### Searching films with (11-20) faces that contain germanium for a target ionisation energy

The search covers 9 films with (11-20) faces that contain germanium and seeks an ionisation energy of 5.08 eV, within 0.02 eV. The ionisation energy of each candidate is calculated separately with PBE in GPAW 26.7.0. The table below lists the band gap of every candidate, taken from earlier calculations.

| candidate | crystal structure | film | band gap (eV) |
|---|---|---|---|
| CaAl2Ge2(11-20) | P-3m1 | 4.2 Å | 0.78 |
| SiGe(11-20) | R-3m | 7.9 Å, H-capped | 1.14 |
| SiGe3(11-20) | P3m1 | 8.0 Å, H-capped | 1.40 |
| SiGe2C(11-20) | P3m1 | 7.2 Å | 0.21 |
| Ge5Sn(11-20) | P3m1 | 8.4 Å, H-capped | 0.70 |
| Si3Ge(11-20) | R3m | 3.9 Å, H-capped | 2.13 |
| Ge3Sn(11-20) | P3m1 | 4.2 Å, H-capped | 2.42 |
| SiGe2Sn(11-20) | R3m | 6.3 Å, H-capped | 1.20 |
| Mg2GeSe3(11-20) | P-3m1 | 7.9 Å | 1.23 |

For films with (11-20) faces that contain germanium, earlier results indicate that the band gap and the ionisation energy mostly rise together: a larger band gap tends to accompany a higher ionisation energy. The choice of candidates follows this.

First, Ge3Sn(11-20) is calculated, giving an ionisation energy of 5.37 eV. Because the result is too high, SiGe3(11-20) is calculated next. Its band gap of 1.40 eV is smaller, and it yields 4.74 eV. A linear estimate from the last two results puts the target near a band gap of 1.95 eV. The nearest remaining candidate is Si3Ge(11-20) (2.13 eV), which yields 5.09 eV. This crystal fulfils the condition, which concludes the search.